Search over biaxial strain in the (0001) plane for the minimum direct gap of HfSiO4 (P-6m2)

Which biaxial strain in the (0001) plane brings the minimum direct gap of HfSiO4 (P-6m2) to 6.31 eV, within 0.02 eV? HSE06@PBE calculations in GPAW are made at several settings to find out. Before these calculations, all structures had been relaxed with PBEsol. The available settings are limited to -4.5, -3, -1.5 and 0 %.

At 0 %, the first result is 6.38 eV. The starting setting lay at the limit of the range, and its value exceeded the target. All remaining candidates lay on one side of it. −3 % was tried next and gave 6.17 eV. By a straight line through the two latest values, the target lies at about −1.0 %. At −1.5 %, the nearest setting, the result is 6.31 eV. The target of 6.31 eV is met within the tolerance, and the search is complete.